Search over share of La replaced by Y for a target density in La3LuO6 (Cm)

Sought here is the share of La replaced by Y that gives La3LuO6 (Cm) a density of 7.138 g/cm³ within 0.030 g/cm³. The values come from PBE in VASP. Runs are possible only at 0, 33.3, 66.7 and 100 %.

Starting at 100 % yields 6.618 g/cm³.
Starting from an extreme setting gave a value that was too low. That leaves settings on one side only, and 33.3 % comes next, with a result of 7.135 g/cm³.
This falls within the tolerance, so the search for 7.138 g/cm³ ends with two runs.